# Search for the strain along [001] under uniaxial stress that gives TiN (rock salt) a target volume per atom

At which strain along [001] under uniaxial stress does TiN (rock salt) have a volume per atom of 9.307 Å³? A deviation of up to 0.008 Å³ is accepted. The search uses PBEsol calculations run in SIESTA. Only the settings -0.8, 0, +0.8 and +1.6 % are available for runs.

The search starts at 0 %. The result is 9.357 Å³.

The last result was too high. It follows from physics that stretching a crystal usually gives it more volume. The search accordingly proceeds to -0.8 %. The run gives 9.304 Å³.

The target of 9.307 Å³ is met within the tolerance. The search stops here.